This brief seeks the isotropic strain that brings the shortest interatomic distance of WC (P-6m2) to 2.168 Å within 0.004 Å, using PBEsol in the unnamed plane-wave code. Only the following settings can be calculated: -3, -2.5, -1.5, -1, -0.5, 0, +0.5, +1, +1.5, +2, +2.5 and +3 %.

Starting at -1.5 % gives 2.158 Å. Because stretching the lattice lengthens the bonds, a value that is too low points towards -1 %. That setting yields 2.169 Å. That is close enough to 2.168 Å, and the search finishes here. By interpolation between the runs, the setting for exactly 2.168 Å is about -1.045 %.